**Finding a wanted lattice parameter a among crystals with the cubic Laves structure**

The aim is to find, among 12 crystals with the cubic Laves structure, a crystal whose lattice parameter a is 6.7770 Å within 0.1000 Å. We use r2SCAN+rVV10 in VASP and calculate one candidate at a time. Each candidate's mean atomic mass is available in advance, as listed below.

| candidate | mean atomic mass (u) |
|---|---|
| ZrCr2 | 65.07 |
| KBi2 | 152.35 |
| NaBi2 | 146.98 |
| BaPd2 | 116.72 |
| CaRh2 | 81.97 |
| CsBi2 | 183.62 |
| ZrMo2 | 94.37 |
| CaPd2 | 84.31 |
| RbBi2 | 167.81 |
| CaPt2 | 143.41 |
| EuPd2 | 121.60 |
| ScNi2 | 54.11 |

Earlier results for crystals with the cubic Laves structure show that those with a higher mean atomic mass mostly have a larger lattice parameter a. This guides the choice of candidates. The first candidate is BaPd2, and its lattice parameter a comes out as 7.9707 Å. Since the value is too high, we move to ZrCr2, which has a lower mean atomic mass (65.07 u). The result is 7.0785 Å. We need a lower value, so we choose ScNi2 with its lower mean atomic mass of 54.11 u. It gives 6.8343 Å. With 6.8343 Å, ScNi2 meets the target of 6.7770 Å, after three runs.